For Al2Ga2InSb5 (Imm2), I want to know at which biaxial strain in the (100) plane the in-plane stress equals 1.855 GPa to within 0.200 GPa. I run SIESTA 5.4.2 with PBE+D3(BJ) at a series of settings to find out. I can only run calculations at the following settings: -2, -1, +1 and +2 %.

I started at -2 %, which gives -2.142 GPa. The value so far was too low. Since more stretching needs more tensile stress, I moved to +1 %, on the side this points to, and obtained 1.026 GPa. A straight line through the last two runs reaches the target at about +1.8 %. The nearest available setting is +2 %, which gives 1.990 GPa. This result lies within the tolerance, and I ended the search at this point.